A search was made for the biaxial strain in the (0001) plane that brought the Fermi velocity of WMoN2 (P-3m1) to 7.544 ×10⁵ m/s, within 0.007 ×10⁵ m/s, using calculations with PBEsol in Quantum ESPRESSO. Only the settings -1, -0.5, 0, +0.5 and +1 % were accessible to the calculations.

The search began at 0 %, where the result was 7.493 ×10⁵ m/s.
The result fell short of the target. With only one run, the direction of change was not yet known, so a further run was made at +1 %, which gave 7.409 ×10⁵ m/s.
A linear estimate put the target at approximately -0.61 %. The closest setting that could be used was -0.5 %, where the result was 7.525 ×10⁵ m/s.
Continuing in the same direction, the next calculation was carried out at -1 % and gave 7.546 ×10⁵ m/s.
This value satisfied the tolerance set for the target, and the search finished after four runs in total.

The following table records every run in the sequence in which it was carried out.

```
strain (%)  mean Fermi velocity (×10⁵ m/s)
0                                    7.493
1                                    7.409
-0.5                                 7.525
-1                                   7.546
```